Using PET-OMat-S in UPET 0.3.1, we vary the biaxial strain in the (0001) plane for Ga4InN5 (R-3m) until its mean nearest-neighbour distance comes to 2.1607 Å, within 0.0010 Å. Only the settings -1, -0.5, 0, +0.5 and +1 % are available for runs.

Starting at +1 %, we get 2.1804 Å. So far the result is too high, and stretching a crystal usually moves its atoms apart. That points to 0 % as the next setting. It gives 2.1674 Å. A straight line through the last two runs reaches the target at about -0.52 %. The nearest available setting is -0.5 %, which gives 2.1611 Å. That is within the tolerance, which ends the search after three runs.